## Finding the biaxial strain in the (0001) plane that gives WMoS4 (P-3m1) the wanted band gap

This entry tracks the search for the biaxial strain in the (0001) plane that brings the band gap of WMoS4 (P-3m1) to 0.732 eV, within 0.007 eV, using LDA calculations in SIESTA 5.4.2. Keep in mind that results exist only at -3, -2, -1 and 0 %.

Starting at 0 %, we get 0.653 eV.

At the end of the range, the first run gave a value that is too low. That leaves settings on one side only. Next is −1 %, which gives 0.679 eV.

A linear estimate from the last two runs points to about −3.0 %. We use −3 %, the closest setting available, and get 0.750 eV.

Since the target falls between the values at −3 % and −1 %, we try −2 %, which lies between the two, and get 0.716 eV.

Neither −3 % nor −2 % gives a result within the tolerance, although the target of 0.732 eV lies between them and no setting sits in between. The best available is −2 %, which gives 0.716 eV. Drawing a straight line between the two results, the target would be reached at roughly −2.5 %.